**Ca2ZrSnS6 (P2_1/c): biaxial strain in the (001) plane required for a given density**

For Ca2ZrSnS6 (P2_1/c), the density is to be brought to 3.579 g/cm³, within 0.005 g/cm³, by choice of biaxial strain in the (001) plane. Each run is a calculation with PET-OMat-S in UPET. The calculations are restricted to the settings -0.8, 0, +0.8 and +1.6 %.

First run: 0 %, result 3.543 g/cm³.

The current result is too low. It is known that stretching a crystal usually lowers its density. The search therefore moves to -0.8 %, which yields 3.576 g/cm³.

With 3.576 g/cm³ at -0.8 %, the condition is fulfilled after two runs.